**Finding the biaxial strain in the (100) plane that gives B3PN2 (I-4m2) the wanted phonon-limited electron mobility at 300 K normal to the strained plane**

The task here is to find the biaxial strain in the (100) plane at which B3PN2 (I-4m2) has a phonon-limited electron mobility at 300 K normal to the strained plane of 422.25 cm²/(V s), allowing 10.00 cm²/(V s) either way. The calculations use PBEsol in Quantum ESPRESSO. Mobilities combine HSE06 bands (VASP) with GGA electron–phonon couplings (Quantum ESPRESSO). I can only run the calculation at the following settings: -2, -1, 0, +1 and +2 %.

My first run is at -1 %. The result is 471.05 cm²/(V s).

The value so far is too high, but I do not yet know which way to go. A second run at +1 % gives 424.32 cm²/(V s).

With this I have reached 422.25 cm²/(V s) within the tolerance, after two runs in all.